A Fermi velocity of 2.43 ×10⁵ m/s, within 0.01 ×10⁵ m/s, is targeted for AlWN2 (P3m1) by varying the biaxial strain in the (0001) plane. All runs were made in VASP with r2SCAN. Structural relaxation was done separately with PBE, and the relaxed structures were used as input. Runs can only be performed at the following settings: -1.5, 0, +1.5 and +3 %.

At +1.5 %, a value of 2.32 ×10⁵ m/s is obtained.

This is too low, and from one run the direction to go is not known, so a second run is made at -1.5 %. It gives 2.43 ×10⁵ m/s.

This falls within the tolerance, so the search is complete after two runs.